We looked for the biaxial strain in the (100) plane that brings the mean nearest-neighbour distance of WMo (Cmmm) to 2.7675 Å (tolerance 0.0010 Å), calculating with EAM in LAMMPS. We can carry out calculations at 0, +0.8, +1.6 and +2.4 %, and at no other settings.

At +1.6 % the result is 2.7576 Å. The current value is too low. As stretching a crystal usually moves its atoms apart, +2.4 % is the sensible next step, and it gives 2.7672 Å. Close enough to 2.7675 Å, so the search is complete.